Target: a density of 5.80 g/cm³ for In2AsN (Pmn2_1), within 0.01 g/cm³. The setting to vary is the biaxial strain in the (001) plane. All runs use PBE in VASP. Only 0, +1.2, +2.4 and +3.6 % can be used. Other settings are not available for runs.

The first run is at 0 %. It gives 6.06 g/cm³. The value so far is too high. It is known that stretching a crystal usually lowers its density. The next setting is therefore +1.2 %. It gives 5.98 g/cm³. The last two runs suggest, on a straight line, a setting of about +3.9 %. The nearest available one is +3.6 %. At +3.6 %, the value is 5.81 g/cm³. That is close enough to 5.80 g/cm³. No further runs are needed.

This table repeats each run described above. The rows keep the original order.

```
strain (%)  density (g/cm³)
0                      6.06
1.2                    5.98
3.6                    5.81
```